# Searching films with (11-20) faces that contain tellurium for a target electron affinity

Which of 12 films with (11-20) faces that contain tellurium has an electron affinity of 2.77 eV, within 0.04 eV? You calculate the electron affinity for one candidate at a time with PBE0@PBE in GPAW. All calculations use geometries relaxed beforehand with PBEsol. Earlier calculations give the band gap for every candidate. We collect these values in the following table.

| candidate | crystal structure | film | band gap (eV) |
|---|---|---|---|
| Zn3Hg2TeS4(11-20) | – | 8 Å, Te at the surface | 3.1 |
| Zn2TeS(11-20) | R3m | 6.1 Å | 3.3 |
| ZnCdTe2(11-20) | R3m | 8.9 Å | 3.1 |
| Ge3TeSeS(11-20) | P3m1 | 9.9 Å | 1.6 |
| Cd2TeSe(11-20) | P3m1 | 6.7 Å | 3.1 |
| CaPbTe2(11-20) | R-3m | 9.0 Å | 2.7 |
| Li2Ga2TeS3(11-20) | – | 8 Å, Te at the surface | 3.4 |
| MgCdTe2(11-20) | P3m1 | 6.9 Å | 3.6 |
| Ge2SnTe2Se(11-20) | P3m1 | 6.3 Å | 1.3 |
| NaBiTe2(11-20) | R3m | 5.2 Å | 2.2 |
| TlBiTeSe(11-20) | R3m | 4.4 Å | 2.5 |
| Zn3TeSeS(11-20) | P3m1 | 8.1 Å | 3.5 |

Earlier results for films with (11-20) faces that contain tellurium show that a larger band gap mostly goes with a smaller electron affinity. We use this to choose the next candidate.

The search begins with TlBiTeSe(11-20). The calculation yields an electron affinity of 2.98 eV.

The result lies above the target. You move to a larger band gap and pick Zn3Hg2TeS4(11-20) (3.1 eV), which yields 3.40 eV.

Contrary to the rule, Zn3Hg2TeS4(11-20) moves away from the target. So the band gap is only part of the picture, and the search goes on. Since the value exceeds the target, Zn3TeSeS(11-20) comes next, with a larger band gap of 3.5 eV. It gives 2.94 eV.

The last two points suggest, on a straight line, a band gap of roughly 3.6 eV. Among the remaining crystals MgCdTe2(11-20) is closest, at 3.6 eV. Its result is 2.80 eV.

That matches the target of 2.77 eV, and the search ends after four runs.